**The density of CoCu (P3m1) as a function of biaxial strain in the (0001) plane, with a search for a target value**

I look for the biaxial strain in the (0001) plane at which the density of CoCu (P3m1) comes to 9.00 g/cm³, within 0.02 g/cm³, using PBE in VASP. Runs were possible only at -1.5, -0.75, 0, +0.75 and +1.5 %, so the answer is limited to these settings.

Starting at 0 %, I get 8.90 g/cm³.

The value so far is too low. Since stretching a crystal usually lowers its density, I moved to −0.75 %, which gave 9.00 g/cm³.

It meets the target of 9.00 g/cm³ within the tolerance, so I made no further runs.